The band gap of crystals of four elements and a search for a chosen value

My aim was to find a crystal among 10 crystals of four elements with a band gap of 1.089 eV, allowing a deviation of 0.200 eV. Each candidate was calculated separately with TASK in GPAW. The atomic positions and cell shapes come from a relaxation that I had done before with LDA. The candidates and their known mean atomic mass are given in the following table.

| candidate | mean atomic mass (u) |
|---|---|
| Sr2HfSnO6 (P4/mmm) | 57 |
| GeSb2Te3Se (Imm2) | 111 |
| Cd6Te3SeS2 (Cm) | 100 |
| BaCaTi2O6 (Amm2) | 37 |
| Hg6Te3SeS2 (Cm) | 144 |
| Sr2HfTiO6 (I4/m) | 50 |
| Sc2GeTe3Se (Imm2) | 89 |
| ZrHf2Ge3O9 (P4/mmm) | 54 |
| Ba2TiSnO6 (P4mm) | 54 |
| Mg5Zn3Te2Se6 (P1) | 65 |

Since earlier results for crystals of four elements show that a higher mean atomic mass mostly means a smaller band gap, I used the mean atomic mass to decide where to look next.

The search started with Sr2HfTiO6, whose band gap turned out to be 3.795 eV. This was too high, so I chose a crystal with a higher mean atomic mass next: Cd6Te3SeS2, whose mean atomic mass is 100 u. It gave 1.934 eV. Using the last two results for a linear estimate, I expected the target at a mean atomic mass of about 123 u. Among the remaining crystals, GeSb2Te3Se with 111 u was the nearest, and its result was 0.000 eV. In the end, the search gave no crystal in the range I needed. My results and the search rule placed the wanted mean atomic mass between 100 u and 111 u, and none of the candidates still open to me has a value there. The nearest result I obtained belongs to Cd6Te3SeS2, with 1.934 eV.